At which biaxial strain in the (0001) plane does the density of WS2 (P6_3/mmc) come to 7.981 g/cm³, within 0.020 g/cm³? I answered this with PBE+D3(BJ) calculations in VASP 6.6.1. The settings are limited to -0.8, 0, +0.8 and +1.6 %, so any run has to use one of them.

I began with a run at 0 % and got 7.882 g/cm³.

The value so far is too low. Since stretching a crystal usually lowers its density, I moved to -0.8 %, which gave 7.987 g/cm³.

Since this lies within the tolerance, no further runs were needed. The search took two runs in total.

Interpolating between the runs, I estimate that exactly 7.981 g/cm³ would be reached at about -0.754 %.